## The pressure at which K2TaNbO6 (Fm-3m) reaches the wanted density

We looked for the pressure that brings the density of K2TaNbO6 (Fm-3m) to 5.950 g/cm³, with a tolerance of 0.010 g/cm³, using PBEsol in SIESTA 5.4.2. The calculations could be done at 0, 2.5, 5 and 7.5 GPa only.

The first run, at 0 GPa, gives 5.880 g/cm³. Since pressure raises the density and our value was too low, it made sense to try 2.5 GPa next. That run gave 5.949 g/cm³. This meets the target of 5.950 g/cm³ within the tolerance, which ends the search.